Calculations with PBEsol in VASP 6.6.1 are used to find the share of Co replaced by Ir at which GaCo (CsCl type) has a transverse speed of sound of 1.97 km/s, within 0.01 km/s. Runs are possible only at the following settings: 0, 50, 75 and 100 %.

The first run, at 75 %, gives 1.99 km/s.

This is too high, and one run does not show which way to go, so a second run is made at 0 %. It gives 2.88 km/s.

As the result moved away from the target, the next run is placed on the other side, at 100 %, where 1.97 km/s is obtained.

This is within the tolerance, and the search ends after three runs.